Search among films that contain cobalt for a target density of states near the Fermi level

Among 17 films that contain cobalt, we looked for a density of states near the Fermi level of 1.19 states/eV per atom to within 0.04 states/eV per atom, calculating one candidate at a time with PBEsol in the unnamed code.

Each candidate's mean nearest-neighbour distance had been calculated earlier. These values are given below.

```
candidate           crystal structure                     film  mean nearest-neighbour distance (Å)
FeCo4Ru(001)                        –   8 Å, Ru at the surface                               2.3970
V2CoRuGe2(100)                 Pmn2_1                    7.6 Å                               2.3032
AlCo2Cu(001)                     C2/c                    8.3 Å                               2.4079
Co3Rh(001)                          –  14 Å, Rh at the surface                               2.4499
TiCoMo(010)                      Ima2                    5.8 Å                               2.4000
Zr3MnCo2B3C3(100)                   –  10 Å, Mn at the surface                               1.8136
MnAlGaCo(110)                       –   8 Å, Ga at the surface                               2.4449
Sr2CoCu2S2O2(100)              I4/mmm                    5.7 Å                               2.1917
CoNiRu(010)                    P2_1/m                    6.4 Å                               2.4047
FeCo2(001)                       Cmcm                    4.1 Å                               2.3356
Ti2CoNi2Si4(11-20)               P3m1                    5.8 Å                               2.2874
Co2SbAs(010)                       Cm                   16.4 Å                               2.3327
ThCo2Si2(100)                  I4/mmm                    8.0 Å                               2.3537
FeCoNi(100)                      I4mm                    3.7 Å                               2.3205
Co2Rh(10-10)                    P-3m1                    6.7 Å                               2.4374
MnCo3(110)                     P4/mmm                    5.9 Å                               2.3605
Ta10CoRuW8(110)                     –   9 Å, Co at the surface                               2.6699
```

Earlier results for films that contain cobalt showed that those with a larger mean nearest-neighbour distance mostly have a higher density of states near the Fermi level. This guided the choice of candidates. The first candidate was ThCo2Si2(100), and its density of states near the Fermi level came out as 0.57 states/eV per atom. The value was below the target. We moved to a larger mean nearest-neighbour distance and took Co3Rh(001) (2.4499 Å), which gave 1.43 states/eV per atom. A straight line through the last two results put the target at a mean nearest-neighbour distance of about 2.4231 Å. The nearest remaining candidate was Co2Rh(10-10) (2.4374 Å), which gave 1.33 states/eV per atom. This was too high, so a crystal with a smaller mean nearest-neighbour distance came next: MnCo3(110), whose mean nearest-neighbour distance is 2.3605 Å. It gave 1.17 states/eV per atom. This was the crystal we were looking for, so the search ended after four runs.